**Screening of crystals of four elements by minimum direct gap**

This search looked among 11 crystals of four elements for one with a minimum direct gap of 1.32 eV, within 0.10 eV, calculating one candidate after another with PBEsol in ABINIT. The crystal structures had been relaxed with LDA beforehand. Each candidate's mean atomic mass, known beforehand, is given in the table below.

```
candidate,structure,mean atomic mass (u)
HgPbSeS,R3m,129.7
TaAlPb2O6,P4/mmm,71.8
BaSrZr2O6,Fm-3m,50.3
AlGaIn2O6,P-6m2,42.2
SiGeSn2O8,C2/m,38.8
Ba2ZrTiO6,P4/mmm,51.0
BaCaCl2F2,P4mm,47.7
Ba2TaSbO6,Fm-3m,67.3
Al2Ga3As2P3,R3m,50.6
K2TaNbO6,P4/mmm,44.8
Mg2SiGeO6,R3,24.5
```

The candidates were ordered using earlier results for crystals of four elements: in those, a higher mean atomic mass mostly meant a smaller minimum direct gap.

First, BaSrZr2O6 was calculated: 3.25 eV. Too high, so the search moved to a higher mean atomic mass, choosing TaAlPb2O6 at 71.8 u. It gave 1.40 eV. The crystal sought had been found, after two runs.